We look among 11 crystals that contain platinum for one with a density of states near the Fermi level of 0.23 states/eV per atom, within 0.02 states/eV per atom. The density of states near the Fermi level is calculated with LDA in Elk 10.4.9, one candidate after another. The geometries entering these calculations come from an earlier relaxation with PBE. For every candidate we already know the mean atomic mass, as given in the following table.

| candidate | mean atomic mass (u) |
|---|---|
| Cu5Pt3 (P2/m) | 112.87 |
| PtRuSiGe (P4mm) | 99.22 |
| Al2CuPt (P4mm) | 78.15 |
| FePt3 (Cu3Au type) | 160.27 |
| ScPt3 (Cu3Au type) | 157.55 |
| PtW3 (P2/m) | 186.65 |
| Pt3Pb (Cu3Au type) | 198.11 |
| InPt3 (Cu3Au type) | 175.01 |
| PtSi (P2_13) | 111.58 |
| LiGa2Pt (Heusler) | 85.37 |
| Al2Pt (antifluorite) | 83.01 |

Earlier results for crystals that contain platinum show that those with a higher mean atomic mass mostly have a higher density of states near the Fermi level. We use this to guide the choice among the candidates.

Starting with ScPt3, we obtain a density of states near the Fermi level of 0.71 states/eV per atom.

We are above the target, so a crystal with a lower mean atomic mass comes next. For LiGa2Pt, with 85.37 u, the value is 0.23 states/eV per atom.

This is close enough to the target of 0.23 states/eV per atom, so this is the crystal we set out to find.